Which pressure gives Cd4Te2SeS (Pm) the wanted volume per atom

Here I determine the pressure at which Cd4Te2SeS (Pm) reaches a volume per atom of 31.50 Å³, within 0.07 Å³, by calculation with MACE-MPA-0 in MACE. For the calculations, I am limited to 0, 0.5, 1, 1.5 and 2 GPa.

My first calculation is at 0 GPa, and the result is 32.12 Å³. So far the value is too high. From physics, pressure lowers the volume per atom. I therefore continue with 1 GPa, and the result is 31.34 Å³. The target lies between the results at 0 GPa and 1 GPa, so I try 0.5 GPa, which lies between them. It gives 31.71 Å³. Since 0.5 GPa and 1 GPa are adjacent settings whose results straddle the target of 31.50 Å³, and both fall outside the tolerance, no setting succeeds. I report 1 GPa as the closest, with 31.34 Å³, and an interpolated estimate of about 0.78 GPa.

For reference, here are all the runs described above, in the order they were carried out.

```
pressure (GPa)	volume per atom (Å³)
0	32.12
1	31.34
0.5	31.71
```